# Finding the pressure that gives VWO5 (I4mm) a chosen density

The goal is to find the pressure that gives VWO5 (I4mm) a density of 4.62 g/cm³, within 0.01 g/cm³. Calculations with PBEsol in VASP are used for this. Results can be computed for 0, 1.5, 3 and 4.5 GPa, but not for any other setting.

The first run, at 0 GPa, gives 4.53 g/cm³.
So far the result is too low. Since pressure raises the density, the next setting should be 3 GPa. The run with 3 GPa gives 4.62 g/cm³.
The result matches 4.62 g/cm³ within the tolerance. So the search stops after two runs.